Find the biaxial strain in the (0001) plane that brings the volume per atom of CaAlSi (P-6m2) to 22.68 Å³ within 0.02 Å³. Calculations use MACE-MPA-0 in MACE 0.3.16. We may carry out runs at 0, +0.5, +1 and +1.5 % and at no intermediate or additional settings.

At +0.5 % the result is 22.52 Å³.

At present the value is too low. It is known that stretching a crystal usually gives it more volume, so the search moves to +1.5 %. This gives 22.85 Å³.

A linear estimate from the last two runs puts the target near +0.98 %. We take the closest setting, +1 %, and obtain 22.69 Å³.

This meets the target: at +1 % the value is 22.69 Å³, against 22.68 Å³, after three runs.